For ZrHfNb2O8 (Pmm2), the aim is a strain normal to the plane of −0.29 % within 0.06 %, reached by varying the biaxial strain in the (001) plane. The runs use PBEsol in VASP 6.6.1. Calculations are available only at the settings -1, -0.5, +0.5 and +1 %.

A first calculation at +1 % yields −0.61 %. It is known that a crystal that is stretched in a plane usually gets thinner across it. As the result so far is too low, the search moves to −0.5 %, where the value is 0.31 %. A linear estimate from the last two results places the target near +0.48 %. The closest setting available, +0.5 %, yields −0.30 %. The target of −0.29 % is thereby met within the tolerance, and the search ends after three runs.